**Density among crystals that contain nitrogen**

Among 12 crystals that contain nitrogen, one is sought whose density equals 12.01 g/cm³, to within 0.20 g/cm³. Candidates are calculated one after another with RPBE, using VASP. The following table lists the candidates together with their mean atomic mass, which is already known.

```
candidate,mean atomic mass (u)
Ti2N2O (Cmc2_1),27.9
Nb3Mo2CN4 (Amm2),53.9
TaNbN2 (Pmm2),75.5
ZrHf2TaN4 (I-4m2),85.6
NbBiN2Cl2 (Cmmm),66.8
ZrHfAlN3 (P3m1),56.5
TiNbN (P3m1),51.6
TaNbN2 (Pc),75.5
In2CN (R-3m),63.9
WPN (P3m1),76.3
HfV5CN5 (P3m1),42.9
Zr2Nb2CN (P4mm),65.7
```

Prior results for crystals that contain nitrogen suggest that the density is mostly higher where the mean atomic mass is higher, and the search makes use of this relation.

The first candidate is NbBiN2Cl2, and its density comes out at 5.63 g/cm³.

The value lies below the target. The next candidate is therefore ZrHf2TaN4, with a higher mean atomic mass of 85.6 u, and its calculation yields 12.14 g/cm³.

With this value the search is complete, as this crystal meets the requirement.